## Tuning the minimum direct gap of HfTiO4 (Pc) by strain along [001] under uniaxial stress

At which strain along [001] under uniaxial stress does the minimum direct gap of HfTiO4 (Pc) come to 5.113 eV, to within 0.006 eV? This question is addressed through HSE06 calculations carried out in VASP 6.6.1. The geometries were not relaxed in the present calculations. They had been relaxed earlier with r2SCAN. It should be noted that results can be obtained only at -1.5, -0.75, 0, +0.75 and +1.5 %.

The initial run was made at 0 % and produced 5.081 eV. This value is too low, and a single run does not show in which direction to proceed. A second run was therefore made at +1.5 %, giving 5.017 eV.

On a straight-line estimate through the last two results, the target lies at about −0.75 %. The next run was therefore made at −0.75 %, the nearest possible setting, and gave 5.112 eV. The result is within the tolerance, so no further runs are required.

The following table records each of these runs in the sequence in which it was performed.

```
strain (%)	minimum direct gap (eV)
0	5.081
1.5	5.017
-0.75	5.112
```